Which of 10 crystals that contain aluminium reaches an effective hole mass of 1.4 mₑ, within 0.1 mₑ? We compute candidates one by one using PBE+D3(BJ) in GPAW 26.7.0. The structures come from an earlier relaxation with PBEsol, a different method from the one used here. The minimum direct gaps of the candidates come from earlier calculations and are listed below.

| candidate | minimum direct gap (eV) |
|---|---|
| Al5As2P3 (Cm) | 1.829 |
| AlGaO3 (Cm) | 3.417 |
| Al3AsP2 (Imm2) | 1.565 |
| Al2GaAs3 (Cc) | 1.481 |
| Al5AsP4 (Imm2) | 1.413 |
| Al2S3 (Cc) | 2.959 |
| Al2SbAs (Pmn2_1) | 0.924 |
| Al7Te10 (R32) | 1.493 |
| Al2Ga3InP6 (P-4m2) | 1.499 |
| LaAlGaSb3 (P3m1) | 0.442 |

Within crystals that contain aluminium, earlier results show that a larger minimum direct gap mostly means a larger effective hole mass. The search relies on this rule for these crystals only. We begin the search at Al5As2P3, which yields 0.3 mₑ. Since the value is too low, we try Al2S3, which has a larger minimum direct gap (2.959 eV). Result: 1.4 mₑ. This crystal is the one the search looks for, so it stops here.